The aim is to find the biaxial strain in the (001) plane at which the density of states near the Fermi level of Ti2Nb5 (C2/m) reaches 1.64 states/eV per atom, within 0.01 states/eV per atom. This is determined with PBE calculations in VASP 6.6.1. Runs are available at -2, -1, 0, +1 and +2 % and at no intermediate or further settings.

A first run at 0 % results in 1.58 states/eV per atom.

The first value is under the target. To find which way to go, +2 % is tried next, which gives 1.64 states/eV per atom.

This is within the tolerance, so the search ends after two runs.